### Searching crystals of three elements for a chosen longitudinal speed of sound

Which of 12 crystals of three elements has a longitudinal speed of sound of 6.42 km/s, within 0.20 km/s? The longitudinal speed of sound is calculated for one candidate at a time with PBEsol in the unnamed plane-wave code. Each candidate's mean nearest-neighbour distance is known from earlier calculations. The values are:

| candidate | structure | mean nearest-neighbour distance (Å) |
|---|---|---|
| TaNb4Mo5 | P4/mmm | 2.77 |
| Ta8NiPt3 | P422 | 2.61 |
| Ti3InN2 | P6_3/mmc | 2.21 |
| HfNbB2 | R-3m | 2.32 |
| Ti3Ta3Al2 | R32 | 2.62 |
| AlGa2Sb3 | C222_1 | 2.65 |
| LuPd4P2 | P4_2/mnm | 2.45 |
| Ti5AlSb2 | I4/mcm | 2.69 |
| MgHgTe2 | P3m1 | 2.80 |
| WMo7N8 | P3m1 | 2.13 |
| TlAgS | Pnma | 2.69 |
| Cd2AsP3 | C2 | 2.35 |

Among crystals of three elements, a larger mean nearest-neighbour distance mostly goes with a lower longitudinal speed of sound, as earlier results show. We use this to choose among the candidates.

Starting with TlAgS, we obtain 2.47 km/s.

To raise the result, we choose a smaller mean nearest-neighbour distance. The candidate WMo7N8 (2.13 Å) gives 8.12 km/s.

From the last two results, a straight line points to a mean nearest-neighbour distance near 2.30 Å. HfNbB2 is nearest among those left, with 2.32 Å, and gives 6.31 km/s.

This matches the target of 6.42 km/s within the tolerance, so this crystal is the one we are looking for.